Finding the strain along [001] under uniaxial stress that sets the minimum optical phonon frequency of Li2O (antifluorite)

Goal: find the strain along [001] under uniaxial stress that gives Li2O (antifluorite) a minimum optical phonon frequency of 421.87 cm⁻¹, to within 2.00 cm⁻¹. Each run is a PBEsol calculation in Quantum ESPRESSO 7.5. The available settings are 0, +1.5, +3 and +4.5 %. No other settings can be run.

First run: 0 %, giving 445.21 cm⁻¹. After a first run at the end of the range that came out too high, only one direction is left. +1.5 % gives 434.36 cm⁻¹. A straight line through the last two runs reaches the target near +3.2 %. The closest available setting is +3 %, which gives 422.97 cm⁻¹. The result meets the tolerance. We stop here.

Below is the full list of runs, in the order they were made.

<table>
<tr><th>strain (%)</th><th>min. optical phonon at Γ (cm⁻¹)</th></tr>
<tr><td>0</td><td>445.21</td></tr>
<tr><td>1.5</td><td>434.36</td></tr>
<tr><td>3</td><td>422.97</td></tr>
</table>